## Locating a specified bulk modulus among crystals of space group Cm that contain phosphorus

For 11 crystals of space group Cm that contain phosphorus, the bulk modulus is calculated with MACE-MPA-0 in MACE, candidate by candidate, until one reaches 85.58 GPa within 3.00 GPa. Values of the formation energy, known from earlier calculations, are available for every candidate:

| candidate | formation energy (eV/atom) |
|---|---|
| Al6Ga2As7P | -0.47 |
| Al6Sb2As3P | -0.38 |
| Al3AsPN | -0.61 |
| Al2Ga2SbAs2P | -0.35 |
| Al3Sb3As4P2 | -0.13 |
| Al4In3As6P | -0.38 |
| Ta3NbAs6P2 | -0.51 |
| TaNbWAsP2 | -0.61 |
| Al4In2As5P | -0.40 |
| Al5InAs2P4 | -0.50 |
| Sc4TiPN4 | -1.70 |

In crystals of space group Cm that contain phosphorus, the bulk modulus is mostly lower when the formation energy is higher, as earlier results show. The search uses this trend to pick candidates.

The first candidate is Al3AsPN, with a bulk modulus of 94.42 GPa.

To lower the result, the search moves to a higher formation energy, choosing Ta3NbAs6P2 (-0.51 eV/atom). Its result is 147.47 GPa.

For Ta3NbAs6P2, the result moved the wrong way. The formation energy is therefore not the only factor, and the search continues. Since the value is above the target, a crystal with a higher formation energy is chosen next. This is Al3Sb3As4P2, at -0.13 eV/atom, and it gives 53.74 GPa.

Linear estimate from the last two results: a formation energy of about -0.26 eV/atom. Nearest candidate left: Al2Ga2SbAs2P, with -0.35 eV/atom, giving 67.17 GPa.

With the value too low, Al5InAs2P4 follows, with a lower formation energy of -0.50 eV/atom. It yields 87.04 GPa.

The value meets the target 85.58 GPa within the tolerance, so this crystal is the result of the search.